For ZrTi2TaVN5 (Imm2) I looked for the strain along [001] under uniaxial stress that gives a mean nearest-neighbour distance of 2.1377 Å, accepting a deviation of up to 0.0010 Å. The calculations were done with PBE in Quantum ESPRESSO. My runs are limited to -4.5, -3, -1.5 and 0 %.

The first run, at 0 %, gives 2.1408 Å. Status: the value is too high. From physics, stretching a crystal usually moves its atoms apart. I therefore ran -1.5 % next, which returned 2.1357 Å. No setting meets the target. The target of 2.1377 Å lies between the results for -1.5 % and 0 %, which are neighbours, but neither is within tolerance. The closest is -1.5 % with 2.1357 Å. A straight line between the two results reaches 2.1377 Å at about -0.9 %.